Finding the strain along [001] under uniaxial stress that gives LiAl (Fd-3m) a chosen Fermi velocity

Aim of this experiment: find the strain along [001] under uniaxial stress that brings the Fermi velocity of LiAl (Fd-3m) to 5.79 ×10⁵ m/s (tolerance 0.01 ×10⁵ m/s). Method: PBE, as implemented in GPAW 26.7.0. The runs can only be carried out at the following settings: 0, +1, +2 and +3 %.

We begin with +3 %, which yields 5.89 ×10⁵ m/s.

The first run used a setting at one end of the available range, and its result came out too high. Only settings on one side are left to try, so the next run uses +2 %. It gives 5.79 ×10⁵ m/s.

Since this value is within the tolerance, we stop here, after two runs.